We want to find the pressure at which CaGeH2O4 (I-42d) has a volume per atom of 9.61 Å³, give or take 0.03 Å³. The runs use LDA in VASP 6.6.1. Calculations are possible at 0, 3, 6 and 9 GPa, and at no other settings.

We start at 0 GPa and get 9.86 Å³. We know that pressure lowers the volume per atom. With the current value too high, the workflow steps to 3 GPa and obtains 9.60 Å³. This meets the target within the tolerance. The search took two runs in total.